Among 10 crystals that contain cadmium, one with a Debye temperature of 417 K, within 10 K, is sought. Candidates are calculated one at a time with SevenNet-0 in SevenNet.

The candidates and their known mean atomic mass are as follows:

| candidate | structure | mean atomic mass (u) |
|---|---|---|
| Zn2CdHgS4 | P3m1 | 72 |
| CdSnO3 | R3c | 56 |
| Cd6SeS5 | P3m1 | 76 |
| RbCdF3 | cubic perovskite | 51 |
| CdSn2Te2Se | P3m1 | 114 |
| CdPbTeSe | R3m | 132 |
| CdSiP2 | I-42d | 51 |
| CdSi2PbO7 | C2 | 44 |
| Mg3Zn2CdO6 | Cm | 34 |
| ZnCd2Co6Si3 | Cmmm | 61 |

For crystals that contain cadmium, earlier results link a higher mean atomic mass to lower values of Debye temperature in most cases, which guides the choice of candidate. The first candidate is CdSiP2, with a Debye temperature of 298 K. That is too low, so a crystal with a lower mean atomic mass comes next: Mg3Zn2CdO6, with 34 u. It gives 416 K. Being close enough to 417 K, this crystal ends the search.